# The share of As replaced by Sb at which BAs (zinc blende) reaches a set density

Runs with PET-OMAD-S in UPET are used to find the share of As replaced by Sb at which BAs (zinc blende) reaches a density of 5.24 g/cm³. A deviation of up to 0.05 g/cm³ is accepted. Calculations are available only at 0, 33.3, 66.7, 83.3 and 100 %.

At 100 %, the first run gives 6.18 g/cm³. A value that is too high came from the first run. That run used a setting at the end of the range. The remaining candidates all lie on one side. 83.3 % comes next. The result is 6.07 g/cm³. The change was in the right direction but too small. So the search moves on to 66.7 %. The value there is 5.95 g/cm³. The direction is right, the step too short. The next setting is 0 %. It yields 5.22 g/cm³. This is within the tolerance. The search ends here. An exact value of 5.24 g/cm³ corresponds to about 1.8 %, by interpolation between the runs.